## Screening crystals of space group I-4m2 by longitudinal speed of sound

We search 14 crystals of space group I-4m2 for a longitudinal speed of sound of 5.170 km/s, within 0.100 km/s. Candidates are calculated one by one with MACE-MPA-0 in MACE 0.3.16. We already know the mean nearest-neighbour distances from earlier calculations. They are:

```
candidate    mean nearest-neighbour distance (Å)
Al3Ga4BiAs6                               2.5037
ZrCoNiSi2                                 2.3835
Hf2TiNbO8                                 2.1598
GaIn2Sb3                                  2.7824
SmFeNiSn2                                 2.7026
Mg3Se2S                                   2.5443
MnCdTeSe                                  2.6726
Zn2CuO3                                   1.9943
Hf2SiSnO8                                 1.8545
TiNbSiGeO8                                1.7651
HfGeO4                                    1.9492
LaScAs2O8                                 1.8292
LuCoCuP2                                  2.4058
SrTaNiAs2                                 2.6913
```

In crystals of space group I-4m2, a larger mean nearest-neighbour distance tends to come with a lower longitudinal speed of sound. Earlier results show this, and it steers the next pick.

1. The first calculation, for GaIn2Sb3, gives a longitudinal speed of sound of 3.596 km/s.
2. This lies below the target. We move to a smaller mean nearest-neighbour distance and pick ZrCoNiSi2 (2.3835 Å). It gives 6.826 km/s.
3. A linear estimate from the last two points gives a mean nearest-neighbour distance of about 2.5880 Å. Of those left, Mg3Se2S comes nearest, with 2.5443 Å. It gives 5.173 km/s.

The search succeeds with Mg3Se2S, at 5.173 km/s, after three runs.